# Search over share of Al replaced by In for a prescribed longitudinal speed of sound in AlP (zinc blende)

Target: a longitudinal speed of sound of 4.7 km/s (tolerance 0.1 km/s) for AlP (zinc blende), adjusted through the share of Al replaced by In. Method: SevenNet-0, SevenNet. Within this data set, the setting takes the values 0, 25, 50, 75 and 100 % only.

The first run, at 25 %, gives 6.4 km/s. Since the result exceeds the target and one run does not indicate the direction, a second calculation was made at 0 %. It yields 7.4 km/s.

The last two results, connected by a straight line, meet the target at about 68 %. At 75 %, the closest available setting, the result is 4.9 km/s. The value approached the target but did not reach it. The next run, at 100 %, yields 4.7 km/s. This is within the tolerance, and the search ends after four runs.